This entry determines, by LDA calculations in Quantum ESPRESSO 7.5, the shear strain between [001] and [110] at which K2Te (antifluorite) attains a mean nearest-neighbour distance of 3.40 Å within 0.01 Å. Only the settings 0, +2.25, +4.5 and +6.75 % are open to calculation.

I start at 0 % and obtain 3.42 Å.

I began at an extreme setting, and the value came out too high. That leaves the settings on a single side, and of these I take +4.5 % next. The result is 3.38 Å.

On a straight line through the last two runs the target lies at about +2.2 %, so I go to +2.25 %, the nearest setting on offer. It gives 3.40 Å.

This result lies close enough to 3.40 Å, and the search ends after three runs.